The aim here is to find the biaxial strain in the (0001) plane at which GaIn3Se3S (P3m1) has a mean nearest-neighbour distance of 2.5720 Å, within 0.0020 Å. The calculations use PBE+D3(BJ) in VASP. Keep in mind that results exist only at -1.5, 0, +1.5 and +3 %.

The first run, at +1.5 %, gives 2.6003 Å.

So far the result is too high. We know that stretching a crystal usually moves its atoms apart, so the search moves to -1.5 %. That run gives 2.5719 Å.

That counts as a match for the target, and the search ends here after two runs.

An interpolation between the runs puts the exact value of 2.5720 Å at about -1.49 %.